### Adjustment of strain along [1-100] under uniaxial stress to reach a set volume per atom for Si2GeC (P3m1)

This search determined the strain along [1-100] under uniaxial stress at which the volume per atom of Si2GeC (P3m1) equalled 14.915 Å³ within 0.008 Å³, using PBEsol in GPAW. Calculations could be carried out only at 0, +0.75, +1.5 and +2.25 %.

A first calculation at +2.25 % yielded 15.027 Å³. The value so far was too high. Since stretching a crystal usually gives it more volume, the next run used +1.5 %, which gave 14.974 Å³. The straight line through the two most recent results crossed the target near +0.67 %. At +0.75 %, the nearest available setting, the result was 14.919 Å³. With 14.919 Å³ at +0.75 %, the target of 14.915 Å³ was met after three runs.